Films that contain hafnium screened for a target density of states near the Fermi level

Which of 9 films that contain hafnium has a density of states near the Fermi level of 1.43 states/eV per atom, within 0.02 states/eV per atom? We calculate the density of states near the Fermi level for one candidate at a time. Each run uses PBE in the unnamed plane-wave code.

Earlier calculations give the mean nearest-neighbour distance of every candidate. These values are listed below.

```json
[
  {"candidate": "HfCoNiSi2(100)", "crystal structure": "I-4m2", "film": "5.6 Å", "mean nearest-neighbour distance (Å)": 2.336},
  {"candidate": "ZrHfNbN3(11-20)", "crystal structure": "P3m1", "film": "9.6 Å", "mean nearest-neighbour distance (Å)": 2.143},
  {"candidate": "HfVN2(001)", "crystal structure": "Pmmn", "film": "10.2 Å", "mean nearest-neighbour distance (Å)": 2.126},
  {"candidate": "HfTaNb2N4(11-20)", "crystal structure": "P3m1", "film": "7.5 Å", "mean nearest-neighbour distance (Å)": 2.108},
  {"candidate": "HfTiSbP(11-20)", "crystal structure": "P6_3mc", "film": "9.3 Å", "mean nearest-neighbour distance (Å)": 2.510},
  {"candidate": "HfTi3(110)", "crystal structure": "P4/mmm", "film": "4.2 Å", "mean nearest-neighbour distance (Å)": 2.719},
  {"candidate": "Hf2Nb3C5(001)", "crystal structure": "–", "film": "11 Å, Hf at the surface", "mean nearest-neighbour distance (Å)": 2.208},
  {"candidate": "ZrHfSi2(010)", "crystal structure": "Pmc2_1", "film": "10.6 Å", "mean nearest-neighbour distance (Å)": 2.574},
  {"candidate": "HfTi3CN3(11-20)", "crystal structure": "R3m", "film": "7.7 Å", "mean nearest-neighbour distance (Å)": 2.055}
]
```

The choice is guided by earlier results for films that contain hafnium. In those, the mean nearest-neighbour distance and the density of states near the Fermi level mostly increase together. A larger mean nearest-neighbour distance therefore points to a higher density of states near the Fermi level.

The first calculation is for ZrHfSi2(010). It gives 0.67 states/eV per atom.

We are below the target. Next is HfTi3(110), with a larger mean nearest-neighbour distance of 2.719 Å. Its result is 1.43 states/eV per atom.

The result is close enough to the target. This crystal is the answer.